# A screen of crystals that contain fluorine for a chosen maximum zone-centre phonon frequency without LO shift

Among 9 crystals that contain fluorine, we look for a maximum zone-centre phonon frequency without LO shift of 257.6 cm⁻¹ within 10.0 cm⁻¹. Candidates are run one after another with LDA in SIESTA.

The table below lists the mean nearest-neighbour distance for each candidate, as known from earlier calculations.

| candidate | mean nearest-neighbour distance (Å) |
|---|---|
| Cd3Br4F2 (I4/mmm) | 2.3899 |
| ZnTlF3 (cubic perovskite) | 2.1904 |
| ZnF2 (rutile) | 1.9842 |
| MgF2 (rutile) | 1.9592 |
| BiTeF (P6_3mc) | 2.6857 |
| Sr2AsF (P4/mmm) | 2.6517 |
| NaBrF (I4/mmm) | 2.2644 |
| NaZnCO3F (P-6m2) | 1.6176 |
| PdF2 (rutile) | 2.0518 |

Earlier results for crystals that contain fluorine show that those with a larger mean nearest-neighbour distance mostly have a lower maximum zone-centre phonon frequency without LO shift. This guides the choice of candidates.

For NaZnCO3F, the first candidate, the result is 1530.3 cm⁻¹. Too high. Moving to a larger mean nearest-neighbour distance, we try Sr2AsF (2.6517 Å) and get 257.3 cm⁻¹. With this result, the crystal that was looked for is found after two runs.